Calculations with PET-OMat-S+D3(BJ) in UPET serve to establish the share of In replaced by Ga at which InN (zinc blende) attains a mean nearest-neighbour distance of 2.1746 Å, within 0.0100 Å. The available runs are restricted to the settings 0, 25, 50, 75 and 100 %.

The first run, at 50 %, gives 2.0246 Å. The result lies below the target. To establish the direction, a second calculation is carried out at 0 %, which yields 2.1713 Å. This lies within the tolerance, and the search is complete after two runs.